The ionisation energy of Li2Se (antifluorite) is to reach 4.57 eV, within 0.01 eV, by choice of the thickness of a film with (111) faces. Runs use PBEsol in GPAW. No settings other than 6.9, 10.3, 13.7 and 17.2 Å are available for runs.

The first run, at 6.9 Å, gives 4.65 eV. Run one, at the limit of the range, gave too high a value, which leaves the settings on one side. Of these, 10.3 Å is next and yields 4.57 eV. This meets the target within the tolerance. The search ends after two runs.